The question was which of 13 crystals of space group P-6m2 had a maximum zone-centre phonon frequency without LO shift of 665.71 cm⁻¹, within 20.00 cm⁻¹. We calculated the maximum zone-centre phonon frequency without LO shift one candidate at a time, with PET-OMat-S in UPET 0.3.1. For every candidate the mean atomic mass was on hand from the start, listed in the table below.

```
candidate	mean atomic mass (u)
TiNbC2	41.20
Li6SbN	22.18
NiMo5	89.74
BeSiN2	16.28
TiTaCo6	72.80
Co2AsP	55.94
MgZr4AlC2	55.03
TaMn6Al3As3	62.79
Sc2TaNbN4	52.47
FePd9	101.36
TiTa4N5	84.17
Cr4AlPbC2	58.27
FePt9	181.16
```

Earlier results for crystals of space group P-6m2 showed that those with a higher mean atomic mass mostly had a lower maximum zone-centre phonon frequency without LO shift. We used that to guide the choice.

The search began with MgZr4AlC2, at 559.37 cm⁻¹.

To bring the value up, the next pick had a lower mean atomic mass. It was TiNbC2, whose mean atomic mass was 41.20 u, and the result was 653.55 cm⁻¹.

So this was the crystal we had been looking for.